Search over pressure for a set lattice parameter a of AuSbS2 (C2/m)

The question is which pressure brings the lattice parameter a of AuSbS2 (C2/m) to 6.9584 Å, within 0.0020 Å. Calculations with PBE in GPAW answer it. The set of possible settings is limited to 0, 0.5, 1 and 1.5 GPa.

The search starts at 0 GPa. The result is 7.0038 Å.

The value so far is too high. It is known that pressure usually shortens the lattice parameters. This points to 0.5 GPa. The run there gave 6.9839 Å.

A straight line through the last two runs reaches the target near 1.14 GPa. The nearest available setting is 1 GPa. It gives 6.9690 Å.

A straight line through the last two results points to roughly 1.36 GPa. The next run uses 1.5 GPa, the nearest setting. It yields 6.9573 Å.

This meets the target of 6.9584 Å within the tolerance. The search stops after four runs.